### Crystals of 5 elements: search for a set band gap

Among 9 crystals of 5 elements, a crystal with a band gap of 1.482 eV, within 0.100 eV, was sought. Candidates were calculated one after another with PBE in CP2K.

Before the search, the formation energy of each candidate was known from earlier calculations. The values were these.

```json
[
  {"candidate": "Si3Ge2Sn3PbC3 (Cm)", "formation energy (eV/atom)": 0.5772},
  {"candidate": "Li2In2SiGe3O12 (P1)", "formation energy (eV/atom)": -1.8259},
  {"candidate": "MgHfZnSiO6 (R3)", "formation energy (eV/atom)": -2.6295},
  {"candidate": "BaHfSnPbO6 (I-4)", "formation energy (eV/atom)": -2.3544},
  {"candidate": "Hg3WPb3Sb2O14 (P321)", "formation energy (eV/atom)": -0.9623},
  {"candidate": "KLaMgMoO6 (F-43m)", "formation energy (eV/atom)": -2.4216},
  {"candidate": "MgZnSi2P3N (P1)", "formation energy (eV/atom)": -0.4511},
  {"candidate": "SrCaHfTiO6 (F-43m)", "formation energy (eV/atom)": -3.2423},
  {"candidate": "MgZn2Cd2CoO6 (Cm)", "formation energy (eV/atom)": -1.2943}
]
```

The choice of candidates followed earlier results for crystals of 5 elements, in which a higher formation energy mostly came with a smaller band gap.

The first candidate, KLaMgMoO6, gave a band gap of 1.933 eV.

This was too high, so a crystal with a higher formation energy came next: Li2In2SiGe3O12, with −1.8259 eV/atom. It gave 2.621 eV.

The result for Li2In2SiGe3O12 moved away from the target, against the rule of thumb, so the formation energy was not all that counted. The search went on. A result that high called for a higher formation energy. The next candidate, Hg3WPb3Sb2O14, with a formation energy of −0.9623 eV/atom, gave 1.727 eV.

A linear estimate through the last two results suggested a formation energy near −0.7256 eV/atom. The nearest remaining candidate, MgZnSi2P3N at −0.4511 eV/atom, yielded 1.482 eV.

This was the crystal that had been looked for, and the search ended.